**How the change in volume per atom of CoPd (R-3m) responds to pressure**

At which pressure does CoPd (R-3m) have a change in volume per atom of −1.428 %, to within 0.200 %? We address this with PBEsol calculations in VASP. Only the settings 3, 6, 9 and 12 GPa were available for the runs.

We begin at 12 GPa. The result is −4.828 %. Since the first setting lies at one end of the range, a result that is too low leaves only one side open. The search moves to 9 GPa. This run gives −3.740 %. The last two runs suggest, on a straight line, a setting of about 2.6 GPa. The closest available choice is 3 GPa, which gives −1.334 %. The result falls within the tolerance. In total, the search took three runs.

The table below lists all runs described above, in the order in which they were made.

| pressure (GPa) | change in volume (%) |
|---|---|
| 12 | −4.828 |
| 9 | −3.740 |
| 3 | −1.334 |